Target: a band gap of 1.259 eV, within 0.090 eV, among 12 crystals that contain indium. Each candidate is calculated in turn using r2SCAN+D3(BJ) in the unnamed code. Structures come from an earlier relaxation with PBE.

The table gives the known mean atomic mass for every candidate.

```
candidate	structure	mean atomic mass (u)
In2SbAs	P-4m2	107
GaIn2N3	Cm	57
In4CdAs4S	R3m	90
ScInN2	C2	47
AlIn5N6	Cm	57
Ga3InBi4	Cm	145
AlGa2In3As3P3	P31m	69
Ga3InAs4	Cm	78
Sc4AlInN6	C2	34
Sc2Ga2InN5	Cm	41
In2O3	C2/m	56
GaIn2Sb3	Cm	111
```

Among crystals that contain indium, a higher mean atomic mass has mostly gone with a smaller band gap in earlier results. The choice follows this.

First comes AlGa2In3As3P3. Its band gap is 0.329 eV. Too low, so the search moves to a lower mean atomic mass and takes Sc4AlInN6, with 34 u. The result is 1.478 eV. By a linear estimate, the target corresponds to a mean atomic mass of about 41 u. Of the remaining candidates, Sc2Ga2InN5 is closest at 41 u. Its result is 2.139 eV. Sc2Ga2InN5 runs against the expected trend and moves away from the target. Other factors besides the mean atomic mass play a part. The search continues. As the value is above the target, GaIn2N3 is chosen next for its higher mean atomic mass of 57 u. It yields 0.380 eV. The straight line through the two latest results meets the target at a mean atomic mass near 49 u. The next candidate, ScInN2 (47 u), returns 2.175 eV. A straight line through the last two results puts the target at a mean atomic mass of about 52 u. Of those left, In2O3 comes nearest (56 u) and gives 1.280 eV. That matches the target of 1.259 eV within the tolerance, so this is the crystal looked for, found after six runs.